Search among crystals of space group P6/mmm for a given density

Question: which of 12 crystals of space group P6/mmm has a density of 5.44 g/cm³, within 0.50 g/cm³? The density is calculated with PBEsol in VASP, one candidate at a time.

Candidates and their known mean atomic mass:

```
candidate  mean atomic mass (u)
Ga                         69.7
Ca                         40.1
CoSi2                      38.4
AgB2                       43.2
ScB2                       22.2
TlPt                      199.7
CoBr                       69.4
SnSe2                      92.2
Be5Ge                      19.6
Hf                        178.5
BeB2                       10.2
LaGa2Rh3                   97.8
```

For crystals of space group P6/mmm, earlier results indicate that the density is mostly higher when the mean atomic mass is higher. This is used to select candidates. Run 1: Hf, density 13.94 g/cm³. The result is too high. AgB2, with a lower mean atomic mass of 43.2 u, follows and gives 6.96 g/cm³. From the last two results, a linear estimate places the target at a mean atomic mass of about 13.7 u. The candidate nearest to this is BeB2, with a mean atomic mass of 10.2 u. It gives 2.41 g/cm³. A straight line through the previous two results gives a mean atomic mass of about 32.2 u for the target. Next is CoSi2 (38.4 u), the nearest remaining, with 5.25 g/cm³. This crystal satisfies the tolerance for the target value 5.44 g/cm³, which ends the search after four runs.